Target: a Debye temperature of 723.9 K, with a tolerance of 10.0 K. Candidates: 12 crystals that contain carbon. Each is calculated in turn with PBEsol in the unnamed plane-wave code.

The mean atomic masses of all candidates are available beforehand and listed here:

| candidate | structure | mean atomic mass (u) |
|---|---|---|
| TiNb2CN2 | I4/mmm | 46 |
| SiGe4Sn3C8 | Fmm2 | 48 |
| TiTaSiC3 | Imm2 | 49 |
| TiNb2CN2 | P-6m2 | 46 |
| Ta2GaC | R3m | 111 |
| HfMoCO | P3m1 | 76 |
| HfVWC2 | R3m | 87 |
| YTaC2 | R-3m | 73 |
| ZrHf2CN2 | Imm2 | 81 |
| TaC | zinc blende | 96 |
| Nb2RuC | P6_3/mmc | 75 |
| Hf2TiC2N | P3m1 | 74 |

Earlier results for crystals that contain carbon show that those with a higher mean atomic mass mostly have a lower Debye temperature. We use this to guide the choice. For Nb2RuC, the first crystal calculated, the Debye temperature is 430.6 K. That's too low, so next is a crystal with a lower mean atomic mass: TiNb2CN2 (I4/mmm), at 46 u. It gives 723.0 K. This is the crystal we were looking for, so the search ends here.